For Ti2N (I4_1/amd), the biaxial strain in the (100) plane is changed until the strain normal to the plane comes to -0.960 %, within 0.100 %. Method: PBEsol. Program: VASP. Runs are available only at -2, -1, +1 and +2 %.

The search starts at -2 %. The result is 1.208 %.

So far the value is too high. The search moves to -1 % because a crystal that is stretched in a plane usually gets thinner across it. Result: 0.560 %.

By a straight line through the last two results, the target lies near +1.3 %. So the next run is at +1 %. It gives -0.489 %.

A straight line through the two latest runs meets the target at about +1.9 %. At +2 %, the nearest setting, the run gives -0.929 %.

This meets the target. At +2 % the value is -0.929 %. The search took four runs.